### The band gap of crystals that contain gallium and the search for a target value

Among 10 crystals that contain gallium, which one has a band gap of 1.184 eV to within 0.100 eV? We calculate the band gap with r2SCAN in VASP 6.6.1, taking one candidate at a time. Before these calculations, the structures were relaxed with a different method, PBE.

As a guide, the following table lists the known mean atomic mass of each candidate.

```
candidate	mean atomic mass (u)
Ga5Sb2As3 (R3m)	82
LuGa3O6 (Cm)	48
Al3Ga4InO12 (R3)	33
GaInTe2 (R-3m)	110
Ga2Se3 (Cc)	75
AlGa2P3 (P6_3mc)	43
CrGa4 (Im-3m)	66
GaIr2Sb (P-6m2)	144
YGaPdO4 (I4mm)	47
Ga3BSb4N8 (Pm)	51
```

Among crystals that contain gallium, a higher mean atomic mass mostly goes with a smaller band gap, as earlier results show. This tells us which candidates to try first.

The search opens with Ga5Sb2As3, which gives 0.000 eV.

Too low. Following the rule of thumb, we move to a lower mean atomic mass and calculate Ga3BSb4N8 (51 u), which gives 0.801 eV.

A straight line through the last two results puts the target at a mean atomic mass of about 36 u. Of the candidates left, Al3Ga4InO12 comes nearest, at 33 u, and it gives 3.717 eV.

Drawing a straight line through the last two results, we expect the target near a mean atomic mass of 49 u. The closest remaining candidate is LuGa3O6 (48 u), which yields 2.861 eV.

At this point the search has come up empty. Read through the rule that steered the search, the results so far suggest that the crystal we want should have a mean atomic mass between 48 u and 51 u. None of the candidates we have not yet tried has a value in that window. Of all the crystals computed, Ga3BSb4N8 came closest, at 0.801 eV.